# Target Debye temperature: a search among crystals that contain cadmium

Goal: find among 11 crystals that contain cadmium one with a Debye temperature of 260 K within 9 K. Candidates are calculated one after another using PBE in Quantum ESPRESSO. Table of mean nearest-neighbour distances, one per candidate, from earlier calculations:

| candidate | structure | mean nearest-neighbour distance (Å) |
|---|---|---|
| CdTe | zinc blende | 2.870 |
| Zn3CdO4 | Pm-3m | 2.236 |
| MgIn4CdO8 | F-43m | 2.157 |
| CsCdF3 | cubic perovskite | 2.463 |
| Sr3CdF8 | Pm-3m | 2.458 |
| ZnBeCdS3 | P3m1 | 2.263 |
| RbKCd2F6 | Fm-3m | 2.427 |
| CdPb3F8 | Pm-3m | 2.471 |
| CdO | zinc blende | 2.229 |
| Cd2TeSe | P-4m2 | 2.749 |
| Mg3Zn2CdSe6 | P3m1 | 2.545 |

Known trend for crystals that contain cadmium: as mean nearest-neighbour distance rises, Debye temperature mostly falls. The choice of candidates follows this.

1. MgIn4CdO8 is calculated first. It gives 394 K.
2. That is too high. Next comes a crystal with a larger mean nearest-neighbour distance: CdPb3F8, at 2.471 Å. It gives 225 K.
3. Linear estimate from the last two results: mean nearest-neighbour distance of about 2.406 Å. Nearest remaining candidate: RbKCd2F6, 2.427 Å. Result: 287 K.
4. By a straight line through the last two points, the target lies at a mean nearest-neighbour distance of about 2.446 Å. The next pick is Sr3CdF8 (2.458 Å), which gives 318 K.
5. The rule of thumb fails for Sr3CdF8. Other factors besides the mean nearest-neighbour distance matter. The search continues. Since the result exceeds the target, the next candidate is chosen with a larger mean nearest-neighbour distance. This is CsCdF3, with a mean nearest-neighbour distance of 2.463 Å, and its calculation yields 263 K.

This crystal fits. The search is complete after five runs.